# Finding a match in effective electron mass among crystals of three elements

Among 12 crystals of three elements, I looked for one with an effective electron mass of 0.669 mₑ, give or take 0.020 mₑ. Each candidate was calculated separately with PBEsol+D3 in SIESTA.

The table below lists the band gap of each candidate, as known from earlier calculations.

```
candidate	band gap (eV)
CaSn2O5 (C2/c)	1.6
LaClO (P4/nmm)	3.9
AlInAs2 (R3m)	0.7
MgSn3O4 (Amm2)	0.7
Si2GeO6 (C222)	4.5
SrMgSe2 (R-3m)	2.4
Al4Sb3As (I-42m)	1.1
Cd5Te4Se (I-4)	0.8
CaSi2O5 (C2/c)	5.0
Rb4HCl3 (P4/mmm)	3.2
Mg5Se2S3 (R3m)	2.7
Al2InP3 (P3m1)	1.1
```

What helps here is that, in earlier results for crystals of three elements, a larger band gap has mostly come with a larger effective electron mass. So the band gap can guide which one to check. The first calculation is for Mg5Se2S3. It gives 0.224 mₑ. That's too low, so next is a crystal with a larger band gap: Si2GeO6, at 4.5 eV. It gives 1.681 mₑ. From the last two results, a linear estimate gives a band gap of about 3.2 eV. Of the remaining crystals, Rb4HCl3 is nearest with 3.2 eV. Its result is 0.495 mₑ. A straight-line fit to the last two points suggests a band gap of about 3.4 eV. That makes LaClO (3.9 eV) the best remaining pick, and it comes out at 0.682 mₑ. This one meets the target of 0.669 mₑ, so the search ends here after four runs.